For ZrHfSi2O8 (I-4m2), the strain along [100] under uniaxial stress giving a uniaxial stress of 3.982 GPa, within 0.900 GPa, is located through PET-MAD-S 1.6 calculations in UPET. Runs are possible only at -2.4, -1.2, +1.2 and +2.4 %.

Starting at -2.4 % gives -9.749 GPa.

The value is too low. Since more stretching needs more tensile stress, the next run uses +1.2 %, which gives 4.268 GPa.

The target is met within the tolerance, which ends the search.